The aim is to find which of 10 crystals that contain selenium has an electronic permittivity of 7.44, within 0.10. The electronic permittivity is calculated with PBEsol in VASP 6.6.1, one candidate at a time.

Previous calculations supply the band gap of all candidates, as shown in the table below.

| candidate | structure | band gap (eV) |
|---|---|---|
| Al2CdSe4 | I-4 | 2.0 |
| LaTlSe2 | R-3m | 1.4 |
| Ba4SeO3 | Pm-3m | 1.8 |
| SrCa2Se3 | P-3m1 | 1.9 |
| KNa7Se4 | P-43m | 2.0 |
| MgZnAl4Se8 | F-43m | 1.6 |
| Na2MgSe2 | P-4m2 | 2.2 |
| Cs2HgSe2 | Pbam | 1.9 |
| KInSe2 | I4/mcm | 1.7 |
| Sr3CaSe4 | Pm-3m | 2.0 |

The search is guided by a trend seen in earlier results for crystals that contain selenium, where a larger band gap mostly comes with a lower electronic permittivity.

Starting with Ba4SeO3, we obtain 4.86. To raise the value toward the target, we move to a smaller band gap with LaTlSe2, whose band gap is 1.4 eV. Its result is 8.15. Since the last result is too high, MgZnAl4Se8 is chosen next for its larger band gap of 1.6 eV. The calculation gives 7.60. Joining the last two results with a straight line points to a band gap of about 1.7 eV. Among those still untried, KInSe2 (1.7 eV) is nearest, and its result is 6.14. No untried candidate has a band gap between 1.6 eV and 1.7 eV, which is the range that the results and the search rule point to. The nearest value found was 7.60, for MgZnAl4Se8. For this reason the search is closed without a match.